**A search over the share of Ti replaced by Hf for a target density in TiN (WC type)**

For TiN (WC type), the task is to find the share of Ti replaced by Hf at which the density comes to 11.46 g/cm³, give or take 0.40 g/cm³. The runs were done with PBEsol in VASP 6.6.1. Keep in mind that we can only run the calculations at 0, 33.3, 66.7 and 100 %, so the answer has to be one of those settings.

A first run at 100 % gives 13.73 g/cm³.

Starting at an extreme setting has a useful consequence here: the value was too high, so every remaining candidate lies on the same side. The next run used 66.7 % and returned 11.23 g/cm³. This is close enough to the target of 11.46 g/cm³, and the search ends after two runs.